Minimum direct gap of PbZrO3 (P4mm) as a function of biaxial strain in the (100) plane

We want to know the biaxial strain in the (100) plane at which PbZrO3 (P4mm) has a minimum direct gap of 3.150 eV, to within 0.004 eV. The runs below were done with r2SCAN in the unnamed plane-wave code. Results can be looked up for the settings 0, +1.2, +2.4 and +3.6 %, but not for any intermediate setting.

The search begins with a run at 0 %. The result is 3.077 eV. With the first run at the edge of the range and its value too low, there is just one direction left. We continue with +1.2 % and obtain 3.119 eV. The last two runs, joined by a straight line, point to about +2.1 %. The nearest available setting is +2.4 %. It gives 3.147 eV. At +2.4 % we get 3.147 eV, which is close enough to 3.150 eV. The search is finished after three runs.